Finding the strain along [001] under uniaxial stress that gives Ca4Bi2O (I4/mmm) the wanted transverse strain

The aim is to find the strain along [001] under uniaxial stress at which Ca4Bi2O (I4/mmm) reaches a transverse strain of −0.574 %, to within 0.060 %. We use PBEsol calculations, run in VASP 6.6.1. Calculations are only available at the following settings: -3, -1.5, +1.5 and +3 %.

The first run, at −1.5 %, gives 0.324 %.

So far the result is too high. We know that a crystal that is stretched in one direction usually shrinks across it, and that points the search toward +3 %. The run with +3 % gave −0.582 %.

That falls within the tolerance, which finishes the search after two runs.

For reference, interpolation between the runs gives about +2.96 % for exactly −0.574 %.